**Controlling the mean nearest-neighbour distance of TaNbO4 (Cmmm) with the pressure**

We want to find the pressure at which the mean nearest-neighbour distance of TaNbO4 (Cmmm) reaches 2.0144 Å, within 0.0010 Å. To answer this, we run SevenNet-l3i5 calculations in SevenNet. We are restricted here to a fixed set of settings, namely 0, 3, 6 and 9 GPa.

The first run, at 0 GPa, gives 2.0311 Å.

We know that pressure usually brings the atoms closer together. With the current value too high, this points to 6 GPa as the next setting, and the run there gives 2.0141 Å. This is within the tolerance, so the search ends here.